**The density of MgZn3Te4 (Amm2) as a function of the biaxial strain in the (001) plane**

For MgZn3Te4 (Amm2), the density depends on the biaxial strain in the (001) plane. The aim is a density of 5.096 g/cm³, within 0.007 g/cm³. We calculate it with r2SCAN in GPAW. Calculations are available only at the following settings: -0.75, 0, +0.75 and +1.5 %.

The search starts at -0.75 %, which gives 5.149 g/cm³. The current value is too high. We recall that stretching a crystal usually lowers its density. This points to +0.75 % as the next setting, and the calculation gives 5.082 g/cm³. The target is enclosed by the runs at -0.75 % and +0.75 %. We therefore try 0 %, between them, and obtain 5.115 g/cm³. Neither 0 % nor +0.75 % gives a result within the tolerance, although the target of 5.096 g/cm³ lies between them. No other setting lies in between. The closest result is 5.082 g/cm³, from +0.75 %. A straight line between the two points meets the target near +0.43 %.

The following table summarises the runs. The order is that in which they were carried out.

```
strain (%)  density (g/cm³)
-0.75                 5.149
0.75                  5.082
0                     5.115
```